### Dependence of the lattice parameter a of NbRuN2 (P3m1) on pressure

We sought the pressure at which the lattice parameter a of NbRuN2 (P3m1) reaches 3.2548 Å within 0.0020 Å, using PBE calculations in VASP. Calculations are available only at the following settings: 0, 3, 6 and 9 GPa.

We began at 0 GPa, which yields 3.2806 Å.

Because pressure usually shortens the lattice parameters, a value that is too high indicates on which side the target lies. The next run was therefore made at 3 GPa and yielded 3.2670 Å.

A straight line through the last two runs reaches the target at about 5.7 GPa. The nearest available setting, 6 GPa, gives 3.2544 Å.

The result is within the tolerance, so no further runs were required.